**Log: lattice parameter c of CsSrBr3 (P1) as a function of pressure**

Using PBE in GPAW 26.7.0, I vary the pressure until the lattice parameter c of CsSrBr3 (P1) is 5.831 Å to within 0.020 Å. My runs have to be done at one of 0, 1, 2 and 4 GPa.

Starting at 4 GPa, I get 5.708 Å.

So far the result is too low. I know that pressure usually shortens the lattice parameters, so the next setting to try was 2 GPa. It gave 5.838 Å.

Good enough: the result is within tolerance, and I made two runs in total.

Exactly 5.831 Å would come at about 2.11 GPa, interpolating between runs.